**Adjustment of shear strain between [100] and [001] to reach a specified minimum direct gap for Sr2TiO4 (I4/mmm)**

For Sr2TiO4 (I4/mmm), the shear strain between [100] and [001] yielding a minimum direct gap of 2.66 eV to within 0.01 eV is sought. mBEEF calculations with VASP 6.6.1 are used for this purpose. The accessible settings were limited to 0, +1.5, +3 and +4.5 %, and no intermediate values were considered.

A value of 2.58 eV results from the initial calculation at +4.5 %.
The value from the first run at an extreme setting was found to be too low, which left settings on one side only. +3 % was taken next and gave 2.61 eV.
Linear estimation based on the last two runs gives a setting of about +0.5 %. The run at 0 %, the closest available, results in 2.66 eV.
The target of 2.66 eV is thus met within the tolerance, and no further runs were required.